Runs with PBEsol in VASP are used to determine the biaxial strain in the (001) plane at which IrWO5 (Amm2) has a volume per atom of 13.29 Å³, within 0.03 Å³. Runs can be carried out at -1.6, -0.8, 0, +0.8 and +1.6 %, and nowhere in between.

At 0 %, the first calculation gives 13.04 Å³. At this stage the result is too low. It is known that stretching a crystal usually gives it more volume, so the search moved to +0.8 %, which gave 13.22 Å³.

This moved towards the target but fell short. A run further on, at +1.6 %, gives 13.39 Å³. The target of 13.29 Å³ falls between the results of two adjacent settings, +0.8 % and +1.6 %, and no available setting lies between these. Neither result is within the tolerance. The best available is +0.8 %, giving 13.22 Å³, and a straight-line estimate places the target near +1.13 %.